At which strain along a shortest lattice vector under uniaxial stress does the electron affinity of Bi3SbTe6 (single layer) come to 4.39 eV, within 0.01 eV? Calculations with PBE in VASP answer this. Runs are available only at the following settings: -2.4, -1.2, 0, +1.2 and +2.4 %.

The search starts at 0 %, which gives 4.46 eV. Too high so far. To find out which way to move, a second run is done at -2.4 %, with a result of 4.35 eV. A straight line through the last two runs reaches the target at about -1.5 %. The nearest available setting is -1.2 %, which gives 4.39 eV. The result lies within the tolerance, and the search is finished.